### Searching among crystals that contain boron for a given minimum direct gap

Which of 12 crystals that contain boron has a minimum direct gap of 2.67 eV, give or take 0.10 eV? To answer this, we calculate the minimum direct gap of one candidate after another, using PBEsol+D3(BJ) in GPAW. Earlier calculations already give the mean nearest-neighbour distance for each candidate, as listed in the following table.

| candidate | mean nearest-neighbour distance (Å) |
|---|---|
| B2SbAs (P-4m2) | 2.1187 |
| B6Sb (R-3m) | 1.8002 |
| BS (P-3m1) | 1.8120 |
| B3AsP2 (P3m1) | 1.9558 |
| B6P (R-3m) | 1.7509 |
| BN (wurtzite) | 1.5537 |
| AlBP2 (R3m) | 2.0638 |
| BP (wurtzite) | 1.9404 |
| BP (zinc blende) | 1.9454 |
| AlBAs2 (R3m) | 2.1637 |
| GaBSbP (P3m1) | 2.1354 |
| BSe (P-3m1) | 1.8742 |

The choice of candidates is guided by earlier results for crystals that contain boron, in which a larger mean nearest-neighbour distance mostly comes with a smaller minimum direct gap. We begin the search with B2SbAs, obtaining a minimum direct gap of 0.80 eV. Too low. A crystal with a smaller mean nearest-neighbour distance should bring us closer, so we try BP (zinc blende) with 1.9454 Å, which gives 3.41 eV. A straight line through the last two results puts the target at a mean nearest-neighbour distance of about 1.9945 Å. Of the candidates left, B3AsP2 is closest, at 1.9558 Å. It gives 2.59 eV. This is the crystal we wanted, found after three runs.